The target is a strain normal to the plane of 1.7 % for GaCu4Ag2Sn (Amm2), within 0.4 %, and the variable to adjust is the biaxial strain in the (010) plane. Each run was a calculation with r2SCAN in the unnamed code. For this part of the report, the only settings that could be modelled were -2, -1, +1 and +2 %.

The search began with a run at +1 %, giving -1.6 %.
It is known that a crystal that is stretched in a plane usually gets thinner across it. As the result up to this point was too low, this pointed towards -2 %, which gave 3.5 %.
A linear estimate from the last two runs puts the target at roughly -0.9 %, so the next run was at -1 %, the closest setting available. It gives 1.8 %.
This lies close enough to the target of 1.7 %, and the search was therefore stopped after three runs.